I want to find the biaxial strain in the (0001) plane at which the volume per atom of CdTe (wurtzite) reaches 34.28 Å³, within 0.04 Å³, using Stillinger-Weber calculations in LAMMPS. For this, I am restricted to runs at -1, -0.5, 0, +0.5 and +1 %.

At 0 % the result is 33.98 Å³. Result is too low. From physics, stretching a crystal usually gives it more volume. Next I ran +0.5 %, and it gave 34.20 Å³.

Still short of the target after a step the right way. I tried +1 %, further on: 34.41 Å³. No setting hits the target. +0.5 % and +1 % are neighbours, and 34.28 Å³ lies between their results, but neither is within tolerance. The closest is +0.5 % with 34.20 Å³. A straight line between the two reaches 34.28 Å³ at about +0.69 %.